The strain along [001] under uniaxial stress is sought at which BaHf2PbO6 (Pmm2) has a volume per atom of 14.177 Å³ within 0.009 Å³. Each run is a PBEsol calculation in ABINIT. Runs can be performed at 0, +0.8, +1.6 and +2.4 % and at no other setting.

The search begins at +0.8 %, giving 14.235 Å³. With the value too high and given that stretching a crystal usually gives it more volume, the next run uses 0 %. It gives 14.176 Å³. This meets the target within the tolerance, and no further runs are needed. Interpolation between the runs puts exactly 14.177 Å³ at about +0.014 %.